Setting the density of states near the Fermi level of TiSiGe (Fdd2) through the share of Ge replaced by Al

The share of Ge replaced by Al is sought at which the density of states near the Fermi level of TiSiGe (Fdd2) reaches 0.44 states/eV per atom, within 0.02 states/eV per atom. This is answered by calculations with PBE in CP2K. No settings other than 0, 25, 50, 75 and 100 % can be used for the runs.

First, 100 % is tried. It gives 0.78 states/eV per atom. Too high a value was returned by the first run. That run had been made at an extreme setting. For this reason the remaining candidates all lie on one side, and 75 % is taken next. The result is 0.66 states/eV per atom.

The last two runs are joined by a straight line. It meets the target at about 29 %. At 25 %, the nearest setting, 0.45 states/eV per atom is found. This is within the tolerance, and the search ends.